Screening crystals of space group Pm that contain tin by density

The aim was to find which of 11 crystals of space group Pm that contain tin had a density of 5.399 g/cm³, within 0.100 g/cm³. The density was calculated for one candidate at a time with LDA in CP2K 2026.2. For all candidates, the mean atomic mass was known beforehand:

```
candidate	mean atomic mass (u)
CdSnTeSe	109
GeSnSb4Te5S3	101
Sn2Sb4Te5S3	104
Si2Ge11Sn3	76
In3CuAg2Sn2	108
GaGeSnSb3Te8	118
ZnSnTeSe	98
Si4Sn3C	60
Si5Ge8Sn6C	72
VSnSe2S2	65
HgSnTeSe	131
```

Among crystals of space group Pm that contain tin, a higher mean atomic mass had mostly gone with a higher density in earlier results. The search used this as a guide, within crystals of space group Pm that contain tin only.

The first calculation, for GeSnSb4Te5S3, returned 6.089 g/cm³. Since the value exceeded the target, ZnSnTeSe was chosen for its lower mean atomic mass of 98 u. Its result was 5.942 g/cm³. Above target, so the search moved to a lower mean atomic mass: Si2Ge11Sn3 (76 u) gave 5.346 g/cm³. Si2Ge11Sn3 met the target with 5.346 g/cm³, after three runs.